For ZrW2Mo (P2/m), the pressure was sought at which the lattice parameter b equalled 4.582 Å to within 0.006 Å. The lattice parameter b was calculated with EAM using LAMMPS. Runs were possible only at the following settings: 0, 5, 10 and 20 GPa.

A first calculation was carried out at 0 GPa and gave 4.610 Å. The current value was too high, and because pressure usually shortens the lattice parameters, the search turned to the side this implied. At 10 GPa the result was 4.548 Å. Drawing a straight line through the two most recent results gave an estimate of about 4.5 GPa. At 5 GPa, the nearest setting available, the value was 4.578 Å. This value satisfied the tolerance set for the target, and the search finished after three runs in total.

Every run mentioned above appears in the following table, arranged in the order of execution.

\begin{tabular}{lr}
\hline
pressure (GPa) & b (Å) \\
\hline
0 & 4.610 \\
10 & 4.548 \\
5 & 4.578 \\
\hline
\end{tabular}